### Finding the biaxial strain in the (001) plane that gives FeCo2SnC (P4/mmm) a chosen density

The aim is to find the biaxial strain in the (001) plane at which FeCo2SnC (P4/mmm) has a density of 8.791 g/cm³, to within 0.010 g/cm³. Each trial setting is calculated with PET-OMat-S using UPET 0.3.1. Runs are available at -0.75, 0, +0.75 and +1.5 % and at no other settings.

Starting at 0 %, we get a result of 8.961 g/cm³.

The value obtained so far is too high. Since stretching a crystal usually lowers its density, the next run uses +1.5 %, which gives 8.797 g/cm³. This is within the tolerance, so the search is complete.